# In search of the right strain along [001] under uniaxial stress: the minimum direct gap of YSc2Ga2N5 (Imm2)

The aim here is to find the strain along [001] under uniaxial stress at which YSc2Ga2N5 (Imm2) attains a minimum direct gap of 1.51 eV, to within 0.01 eV. The answer comes from calculations with r2SCAN+D3(BJ), run in the unnamed plane-wave code. Calculations are available only at the following settings: -1.6, -0.8, 0, +0.8 and +1.6 %.

A first calculation at 0 % yields 1.43 eV.

This is too low, and a single run does not show which way to go, so a second run is made at -1.6 %. It gives 1.51 eV. This meets the target within the tolerance, and two runs were needed in all.